# A wanted entropy at 298 K for InAg3 (Cu3Au type) by adjusting the pressure

Calculations with PET-OMAD-S in UPET 0.3.1 are used to find the pressure at which the entropy at 298 K of InAg3 (Cu3Au type) equals 43.90 J/(K·mol of atoms) within 0.20 J/(K·mol of atoms). Only the settings 0, 2.5, 5 and 7.5 GPa are available for calculation, and no values in between can be run.

A first run at 0 GPa yields 45.55 J/(K·mol of atoms).

The opening run, at the extreme setting, gave a value above the target. That leaves settings on a single side, and 2.5 GPa came next, with a result of 43.81 J/(K·mol of atoms).

Since the result is within the tolerance, the search ends.

An exact 43.90 J/(K·mol of atoms) would lie at roughly 2.37 GPa, interpolating between the runs.